At which pressure does the volume per atom of MgH2O2 (P-3m1) reach 7.432 Å³, within 0.030 Å³? Calculations with PBEsol+D3(BJ) in GPAW answer this. Only the settings 0, 1.5, 3 and 6 GPa are available for calculation.

At 6 GPa, the calculation returns 7.055 Å³. So far the result is too low, and physics points the way: pressure lowers the volume per atom. The search therefore tries 1.5 GPa and obtains 7.435 Å³. The value falls inside the tolerance around the target, which ends the search after two runs.